Given 12 crystals of space group R-3m, we look for one whose mean nearest-neighbour distance equals 3.051 Å within 0.040 Å, calculating candidates one by one with optB88-vdW in SIESTA.

For all candidates, the mean atomic mass is available beforehand:

| candidate | mean atomic mass (u) |
|---|---|
| CoNi | 58.81 |
| VMoN2 | 43.73 |
| TiMo | 71.91 |
| FeCl2 | 42.25 |
| SrCN2 | 31.91 |
| Bi2SeO2 | 105.79 |
| MnBi2Se4 | 112.68 |
| Sb4Te5Se | 120.40 |
| NbS2 | 52.34 |
| GeBi2Te4 | 143.00 |
| LuSiO | 73.02 |
| Ga4Te5Se | 99.59 |

The choice is guided by a trend seen in earlier results for crystals of space group R-3m: a higher mean atomic mass mostly comes with a larger mean nearest-neighbour distance.

A first calculation, for FeCl2, yields a mean nearest-neighbour distance of 2.477 Å.

This is too low, so a crystal with a higher mean atomic mass is tried next: Ga4Te5Se, whose mean atomic mass is 99.59 u. It gives 2.829 Å.

From the last two results, a linear estimate gives a mean atomic mass of roughly 135.75 u. Among the candidates left, GeBi2Te4 is nearest with 143.00 u. The result is 3.091 Å.

The search therefore ends with this crystal.